The aim here is to find the share of Si replaced by C at which Si (P4_32_12) has a band gap of 1.78 eV, within 0.01 eV. The calculations use HSE06 in VASP. These calculations start from structures that were relaxed with r2SCAN beforehand. Runs exist for 0, 58.3, 75 and 100 % and for no other settings.

A first calculation at 75 % comes out at 3.10 eV.

Too high so far. To see which way the value moves, we add a run at 0 %, which gives 1.76 eV.

The target lies between the results at 0 % and 75 %, so the next run is at 58.3 %, in between. It gives 1.78 eV.

That counts as a match for the target, and the search ends here after three runs.